Finding a chosen shear modulus in one of the crystals that contain barium

Goal: find among 10 crystals that contain barium one with a shear modulus of 40.67 GPa within 3.00 GPa. Candidates are calculated one after another using PBE in the unnamed code. For each candidate, the volume per atom is already known from earlier calculations. The values are:

```
candidate  structure  volume per atom (Å³)
BaEuSi4        P-3m1                 23.12
Ba2NbRuO6      Fm-3m                 13.51
Ba2MnHgS4     P4/mmm                 30.11
BaSrHf2O6      Fm-3m                 14.60
BaAu2PbO4       C2/m                 20.22
Ba3SrO4        Pm-3m                 20.71
Ba2TiRuO6     P4/mmm                 12.98
KBa3Ru2O9   P6_3/mmc                 17.03
Ba2GaSbO6     P4/mmm                 13.76
Ba2ScTaO6     P4/mmm                 14.29
```

The search relies on earlier results for crystals that contain barium. In these, the shear modulus is mostly lower where the volume per atom is larger. Starting candidate: Ba2GaSbO6, with 84.82 GPa. The value is too high, so the search moves to a larger volume per atom. Ba3SrO4 has 20.71 Å³, and its result is 38.61 GPa. This is the crystal that was looked for. The search ends here.